### Finding the strain along [001] under uniaxial stress that gives AlHO2 (Pa-3) a chosen minimum direct gap

We asked at which strain along [001] under uniaxial stress the minimum direct gap of AlHO2 (Pa-3) reaches 6.214 eV, to within 0.010 eV, and answered this with r2SCAN calculations in the unnamed code. Runs could be performed only at 0, +0.8, +1.6 and +2.4 %.

The search begins at 0 %, with a result of 6.452 eV. Because the first run was made at an extreme setting and its value came out too high, the search can move in one direction only. With +1.6 %, the result is 6.298 eV.

Fitting a straight line to the last two points gives an estimate of about +2.47 %. The next run is at the nearest available setting, +2.4 %, and gives 6.220 eV. With this, the target of 6.214 eV is met within the tolerance, and the search is finished after three runs.

The table below lists all runs described above, in the order in which they were carried out.

| strain (%) | minimum direct gap (eV) |
|---|---|
| 0 | 6.452 |
| 1.6 | 6.298 |
| 2.4 | 6.220 |